We search 10 films with (11-20) faces for one with an electron affinity of 4.1 eV, within 0.1 eV. One candidate at a time is calculated with PBE in Quantum ESPRESSO 7.5. All structures had first been relaxed with PBEsol. The properties were then calculated with another method.

From earlier calculations, the band gap of every candidate is already known:

```
candidate        crystal structure                    film  band gap (eV)
Na4H2ClF(11-20)                  –   7 Å, F at the surface          2.880
CaPbTe2(11-20)                   –  9 Å, Te at the surface          1.438
AlAs(11-20)               wurtzite                  16.0 Å          1.490
GaInN2(11-20)                    –  7 Å, Ga at the surface          0.911
Al2TeC(11-20)                  R3m                   9.1 Å          0.459
Cd2TeSe(11-20)                P3m1                  11.1 Å          1.311
LaYO3(11-20)                  P3m1                   7.6 Å          2.811
CaMg2Bi2(11-20)              P-3m1                   9.5 Å          0.639
GaAlSb2(11-20)                 R3m                  13.0 Å          0.581
MgCd2O3(11-20)                P3m1                   6.9 Å          1.125
```

Among films with (11-20) faces, a larger band gap mostly goes with a smaller electron affinity, as earlier results show. We use this to choose among the candidates. First, CaPbTe2(11-20) is calculated. The result is an electron affinity of 3.2 eV. To raise the result, we choose a smaller band gap. The candidate GaInN2(11-20) (0.911 eV) gives 4.7 eV. From the last two results, a straight line points to a band gap near 1.122 eV. MgCd2O3(11-20) is nearest among those left, with 1.125 eV, and gives 4.5 eV. This is too high, so the next candidate should have a larger band gap. We take Cd2TeSe(11-20), whose band gap is 1.311 eV. It gives 4.1 eV. This result is within the tolerance, so this is the crystal being sought.